Calculations at the PBEsol level with VASP 6.6.1 were used to find the biaxial strain in the (001) plane for which the volume per atom of YScAlN3 (Imm2) equals 11.97 Å³ to within 0.04 Å³. The search is limited to the values 0, +1.2, +2.4 and +3.6 %, at which calculations can be performed.

A value of 12.10 Å³ resulted from the initial run at +3.6 %.

The value obtained so far was too high. Since stretching a crystal usually gives it more volume, the search moved to +2.4 %, which gave 11.88 Å³. Although the target of 11.97 Å³ is bracketed by the results for the neighbouring settings +2.4 % and +3.6 %, both deviate from it by more than the tolerance. The best agreement is found for +2.4 %, with 11.88 Å³. By linear interpolation, the target would be reached at roughly +2.9 %.